The biaxial strain in the (001) plane that gives Fe2Ni5 (C2/m) a chosen mean nearest-neighbour distance

The task is to find a biaxial strain in the (001) plane for Fe2Ni5 (C2/m). At that biaxial strain in the (001) plane, the mean nearest-neighbour distance should be 2.463 Å, within 0.001 Å. Calculations with SevenNet-l3i5 in SevenNet answer this. The settings at which a calculation may be performed are restricted to 0, +1.5, +3 and +4.5 %.

The first run is at 0 %. It gives 2.470 Å. An end setting was tried first, and the value was too high. The remaining settings all lie on one side of it. Next comes +3 %, which gives 2.452 Å. Draw a straight line through the last two results. It meets the target near +1.2 %. The closest setting is +1.5 %, which gives 2.463 Å. This result is within the tolerance. In total the search used three runs.